We look for the biaxial strain in the (010) plane that brings the in-plane stress of TiSi (Cmmm) to -2.721 GPa, with a tolerance of 0.400 GPa. The calculations use PBE as implemented in CP2K 2026.2. Runs can be carried out at -1.6, -0.8, +0.8 and +1.6 % but not in between or beyond these settings.

At +0.8 %, the starting point, the result is 1.419 GPa.

It is well established that more stretching needs more tensile stress. With the current value too high, the sensible next choice is -0.8 %, and it yields -1.593 GPa.

A linear estimate through the two most recent results points to about -1.40 %. At -1.6 %, the nearest setting available, we get -3.428 GPa.

The target of -2.721 GPa falls in the gap between two neighbouring settings, -1.6 % and -0.8 %. Since neither result is within the tolerance, there is no setting to report. The best available is -1.6 %, which gives -3.428 GPa, and a linear estimate between the two places the target at about -1.29 %.